## Biaxial strain in the (0001) plane and the strain normal to the plane of Ga2PN (P3m1): locating a target value

The task is to find the biaxial strain in the (0001) plane at which Ga2PN (P3m1) has a strain normal to the plane of −1.207 %. A deviation of 0.100 % is allowed. Each run is a calculation with PBE, done in Quantum ESPRESSO. Only the following settings can be computed: -3, -1.5, +1.5 and +3 %.

The first setting is −3 %. The value there is 1.460 %. The value so far is too high. We know that a crystal that is stretched in a plane usually gets thinner across it. So the next setting is +1.5 %, on the side this points to. It gives −0.650 %. Draw a straight line through the last two results. It meets the target near +2.7 %. We run at +3 %, the closest setting. The result is −1.252 %. This is within the tolerance, so the search ends.